# Finding the share of N replaced by As that gives AlN (wurtzite) a chosen extinction coefficient at 193 nm

The goal is to find the share of N replaced by As that gives AlN (wurtzite) an extinction coefficient at 193 nm of 2.752, within 0.060. Calculations with r2SCAN in VASP are used for this. Runs are possible only at the following settings: 0, 16.7, 50, 83.3 and 100 %.

I started at 16.7 %. This gives 1.109.

This value is too low. One run does not show which way to go. So a second run is made at 50 %. It gives 2.081.

I drew a straight line through the last two results. It meets the target at about 73 %. The nearest setting is 83.3 %, which gives 2.726.

This value is close enough to 2.752. No further runs are needed.

The next table summarizes the runs. Each row is one run, in the order it was made.

| share replaced (%) | extinction coefficient at 193 nm |
|---|---|
| 16.7 | 1.109 |
| 50 | 2.081 |
| 83.3 | 2.726 |